Adjusting the pressure to obtain a chosen volume per atom for MoN (NiAs type)

In this section I look for the pressure that brings the volume per atom of MoN (NiAs type) to 9.862 Å³, within 0.010 Å³, with calculations done in the unnamed code at the PBE level. Only the settings 0, 2.5, 5, 7.5 and 10 GPa were available for the runs.

At 0 GPa, the first calculation gives 10.061 Å³. It is known that pressure lowers the volume per atom. As the current value was too high, this pointed towards 2.5 GPa, and that run returned 9.990 Å³. According to a straight line through the last two points, the target lies at about 7.0 GPa. The nearest setting that can be used is 7.5 GPa, which gives 9.855 Å³. As this falls within the allowed deviation from 9.862 Å³, the search stopped here, having taken three runs in total.